Screening of crystals that contain titanium for volume per atom

The objective is to find, among 11 crystals that contain titanium, a crystal whose volume per atom is 10.3 Å³ within 0.2 Å³. Each candidate is calculated separately with PBEsol in the unnamed code. For all candidates, the mean atomic mass is available in advance, as given in the following table.

| candidate | mean atomic mass (u) |
|---|---|
| TiAlBi2O6 (R-3) | 59 |
| Ti4CN3 (Pm-3m) | 31 |
| TiTa2NbGe4 (I-4m2) | 99 |
| TiPbN2 (Ima2) | 71 |
| TiMoC2 (P-3m1) | 42 |
| TiMnCo4Si2 (P4/nmm) | 49 |
| ZrTi3Si4 (Pmmm) | 43 |
| BaTi2PbO6 (Fm-3m) | 54 |
| ZrTiIrMo (F-43m) | 107 |
| Ti3GeO8 (Pmmm) | 29 |
| Ti2Ta2CN (P3m1) | 81 |

For crystals that contain titanium, earlier results indicate that the volume per atom is mostly larger where the mean atomic mass is higher. This trend is used to select the next candidate.

1. The initial candidate is BaTi2PbO6, which gives 12.3 Å³.
2. The result lies above the target, so Ti3GeO8 is taken next because of its lower mean atomic mass of 29 u. It gives 10.1 Å³.

This is the crystal in question, and no further candidates are examined.